Which of 15 films with (100) faces has an ionisation energy of 4.85 eV, within 0.10 eV? The ionisation energy is calculated for one candidate at a time with HSE06@PBE in GPAW. Before these calculations, the structures were relaxed with PBE.

The table lists the band gap of each candidate as obtained in earlier calculations.

```
candidate      crystal structure              film  band gap (eV)
Al2GaAs3(100)              I-4m2             4.1 Å           2.49
SrBr2(100)                  Pnma            17.3 Å           5.53
CdSO4(100)                Pmn2_1            16.4 Å           4.63
CaPbB4C4(100)               I422             5.4 Å           1.23
Na4ZrCO6(100)                 C2            14.0 Å           4.39
Ag2IBr(100)               P4/nmm             4.3 Å           3.08
In3AsP2(100)               I-4m2             4.3 Å           2.30
Si2Ge(100)                  C2/m  11.8 Å, H-capped           1.58
ZrSiO4(100)                I-4m2             3.8 Å           5.50
Na3HF2(100)                 C2/m             5.0 Å           4.14
Ta2O5(100)                  Cmmm             3.9 Å           4.79
KNaSe(100)                  Pnma             8.1 Å           2.47
Al3AsP2(100)                Imm2            11.8 Å           1.90
Al2O3(100)                  C2/m            11.6 Å           6.09
Zn2CdS3(100)               I-4m2             5.9 Å           2.99
```

Among films with (100) faces, a larger band gap has mostly gone with a higher ionisation energy in earlier results. The choice of candidates follows this rule.

The first candidate, CdSO4(100), gives an ionisation energy of 9.00 eV.

To lower the result, CaPbB4C4(100), with a smaller band gap of 1.23 eV, is calculated next: 4.91 eV.

The search ends here, as this crystal fulfils the requirement.